**The pressure that brings AlGaBN3 (Cm) to the wanted density**

You want to know what pressure brings the density of AlGaBN3 (Cm) to 4.49 g/cm³, give or take 0.02 g/cm³. I find out with rev-vdW-DF2 in VASP 6.6.1. I can run the calculations at 0, 4, 8 and 16 GPa and at no other settings.

The first run, at 16 GPa, gives 4.75 g/cm³.

The value so far is too high. Since pressure raises the density, I move to 4 GPa, which gives 4.48 g/cm³. This meets the target 4.49 g/cm³ within the tolerance, so no further runs are needed.